From 11 crystals of space group Cmmm that contain nickel, a crystal with a minimum optical phonon frequency of 93 cm⁻¹, within 3 cm⁻¹, is to be found. Candidates are calculated singly with PET-OMat-S in UPET.

Values of bulk modulus already calculated for the candidates are collected in the following table.

```
candidate,bulk modulus (GPa)
FeCoNi2,178
Y2AlGaNi8,140
In3Ni2Pd,101
Co2NiRu3,234
CoNiPdPt,180
In3Ni2Ag,85
In3Ni2Cu,92
In3Ni2Au,95
Cr5Ni,164
AlNiCu2,142
Y2MgCdNi,56
```

The choice is guided by a trend seen in earlier results for crystals of space group Cmmm that contain nickel: the bulk modulus and the minimum optical phonon frequency mostly rise together.

FeCoNi2 is calculated first, giving 121 cm⁻¹.

Since the value is too high, AlNiCu2 is calculated next for its lower bulk modulus of 142 GPa. The result is 90 cm⁻¹.

The crystal sought is thus identified after two runs.